Search for the share of Cd replaced by Hg that brings the Poisson's ratio of Cd4Te3Se (Cm) to 0.305, within 0.002. The values are calculated with Stillinger-Weber in LAMMPS 22 Jul 2025. The calculations can be done at 25, 50, 75 and 100 % and at no other setting.

Start at 75 %. Result: 0.331. This is too high. One run does not show the direction. A second run at 100 % gives 0.346.

The last two runs define a straight line. It hits the target near 32 %. The run at 25 %, the nearest setting, gives 0.305. This lies within the tolerance. The search ends.